We want the strain along [010] under uniaxial stress that brings the mean nearest-neighbour distance of BaPbC2S2N2Cl2 (Pm) to 1.9728 Å, with a tolerance of 0.0004 Å. To find it, we run calculations with WC in SIESTA at several settings. Only the settings -2.4, -1.6, -0.8 and 0 % are open to us, so we work with these.

Run one is at 0 % and yields 1.9760 Å. With the result too high, we use a piece of physics: stretching a crystal usually moves its atoms apart. That puts the next setting at -1.6 %, and the calculation gives 1.9701 Å. From the last two results, a straight line suggests about -0.87 %. So we try -0.8 %, the nearest available setting. The result is 1.9730 Å. We are within the tolerance now, and the search stops.